At which pressure does the band gap of CdS (zinc blende) come to 2.15 eV, within 0.01 eV? Calculations with G0W0@PBE, carried out in ABINIT 10.8.3, are used to answer this. All calculations use crystal structures that had previously been relaxed with PBEsol. The settings for which runs can be made are limited to 0, 2, 4, 6 and 8 GPa. Values between or beyond these cannot be calculated.

A first run is made at 6 GPa. It gives 2.36 eV. The value is too high, and with only one run the direction is undetermined. The second run, at 4 GPa, gives 2.30 eV. Drawing a straight line through the last two points puts the target near -1.0 GPa. The next run is therefore made at 0 GPa, the nearest available setting, and gives 2.15 eV. This result is acceptable within the tolerance, which ends the search.